Aim: find the pressure at which Si4GeC5 (R3m) has a lattice parameter c of 47.024 Å (tolerance 0.040 Å). Method: rev-vdW-DF2, run in VASP. Calculations are limited to the settings 0, 0.5, 1 and 1.5 GPa.

Run 1, at 0 GPa, gives 47.140 Å. As the value is too high and pressure usually shortens the lattice parameters, the search moves to 0.5 GPa. This gives 46.960 Å. No setting meets the tolerance. 0 GPa and 0.5 GPa are neighbours and the target of 47.024 Å lies between their results, but neither is close enough. Closest is 0.5 GPa, at 46.960 Å. A straight line between the two reaches the target at about 0.32 GPa.